The task is to locate the pressure for which the volume per atom of Sr2CeWS6 (P4/mmm) equals 24.2 Å³, with a tolerance of 0.1 Å³. All runs use SevenNet-0 in SevenNet. Because the runs were restricted to 0, 2, 4 and 8 GPa, intermediate settings are not considered here.

Starting at 0 GPa, the calculation returns 25.7 Å³. Given that pressure lowers the volume per atom, and that the present value is too high, the setting 2 GPa follows. Its result is 24.9 Å³.

Drawing a straight line through the two most recent results puts the target near 3.7 GPa. The closest setting that can be used, 4 GPa, yields 24.2 Å³. That value is acceptable, and the search is complete.